Tuning the volume per atom of CdCO (I2_12_12_1) by biaxial strain in the (001) plane

Problem: find the biaxial strain in the (001) plane at which the volume per atom of CdCO (I2_12_12_1) reaches 18.448 Å³ within 0.030 Å³. The volume per atom is calculated with PBE in SIESTA 5.4.2. Runs can be performed at 0, +1, +2 and +3 %, and at no other setting.

A first calculation at 0 % returns 17.849 Å³. Present result: too low. Relevant relation: stretching a crystal usually gives it more volume. Next setting: +1 %. Result at +1 %: 18.040 Å³. A straight line through the two most recent runs puts the target at roughly +3.1 %. The next run uses +3 %, the closest possible setting, and yields 18.433 Å³. With this result the target of 18.448 Å³ is reached within the tolerance, and the search stops.